I search for the biaxial strain in the (0001) plane that brings the density of InN (wurtzite) to 7.038 g/cm³ ± 0.020 g/cm³, calculating with PBEsol in VASP 6.6.1. Available settings: -1.5, 0, +1.5 and +3 %. Calculations at other settings are not possible.

At +1.5 %, the result is 6.781 g/cm³.
The value so far is too low. Since stretching a crystal usually lowers its density, I moved to -1.5 %, which gives 7.030 g/cm³.
It matches the target of 7.038 g/cm³ within the tolerance. Search complete.